Goal: a density of 5.443 g/cm³ for Li2TaNbO6 (Fm-3m), within 0.010 g/cm³, by choice of pressure. The runs are done with PBEsol in Quantum ESPRESSO. The choice of settings is limited to 0, 2.5, 5, 7.5 and 10 GPa.

A first run at 0 GPa returns 5.257 g/cm³. It is known that pressure raises the density. The value so far is too low, so the next run uses 2.5 GPa, with a result of 5.320 g/cm³. Fitting a straight line to the last two results puts the target near 7.4 GPa. The run at 7.5 GPa, the nearest setting, gives 5.440 g/cm³. The result lies within the tolerance, and the target of 5.443 g/cm³ is met after three runs.